Setting biaxial strain in the (0001) plane for a target in-plane stress in MgZnO2 (P3m1)

Which biaxial strain in the (0001) plane gives MgZnO2 (P3m1) an in-plane stress of -1.79 GPa? The tolerance is 0.30 GPa. Runs with rigid-ion Morse in LAMMPS settle this. Runs are available only at the following settings: -2, -1, +1 and +2 %.

Starting at -2 % gives a value of -3.58 GPa. It is known that more stretching needs more tensile stress. The value reached so far is too low. The next run therefore uses -1 %. Its result is -1.67 GPa. This value counts as a match for the target of -1.79 GPa. The search ends here. A value of exactly -1.79 GPa is expected near -1.06 %, by interpolation between the runs.